Shear strain between [001] and [110] needed to reach a target mean nearest-neighbour distance in Ir (fcc)

The task is to find the shear strain between [001] and [110] at which Ir (fcc) has a mean nearest-neighbour distance of 2.666 Å, to within 0.003 Å. The calculations use r2SCAN in the unnamed plane-wave code. The data set covers the settings 0, +1.8, +3.6 and +5.4 % and no others.

The first run, at 0 %, gives 2.718 Å. The search began at one boundary of the settings, where the value proved too high. Moving to the only side left, it tries +3.6 % and finds 2.684 Å. A linear estimate from the last two results puts the target near +5.5 %. We run the closest available setting, +5.4 %, and obtain 2.666 Å. That result is close enough to the target of 2.666 Å, and no further runs are needed.